Screening crystals that contain germanium by minimum direct gap

This part looks for a crystal among 11 crystals that contain germanium whose minimum direct gap is 3.64 eV, with a tolerance of 0.10 eV. Candidates are calculated one after the other with rSCAN, using GPAW. The crystal structures used here had been relaxed beforehand with a different method, PBEsol. The table below lists the known mean atomic mass for each of the candidates.

| candidate | mean atomic mass (u) |
|---|---|
| GeO2 (I4_1/amd) | 34.88 |
| Ru2SiGe (P2_1) | 75.71 |
| CsGeBr3 (R3m) | 89.05 |
| HfSiGeO6 (P2) | 41.69 |
| GeO2 (rutile) | 34.88 |
| Mg4Si2GeSnO12 (P1) | 26.84 |
| GeO2 (P3_121) | 34.88 |
| GeS2 (I-42d) | 45.58 |
| Cs2GeCl6 (Fm-3m) | 61.24 |
| GeO2 (C2/c) | 34.88 |
| Al2GeO4 (spinel) | 27.23 |

Earlier results for crystals that contain germanium show that those with a higher mean atomic mass mostly have a lower value of the minimum direct gap. This was used to guide the choice of candidates.

1. The first calculation is for GeO2 (rutile) and gives 2.22 eV.
2. The result lies below the target, so Mg4Si2GeSnO12 is tried next, as its mean atomic mass is lower (26.84 u). It gives 3.60 eV.

With this value inside the tolerance, this crystal is the one that was looked for.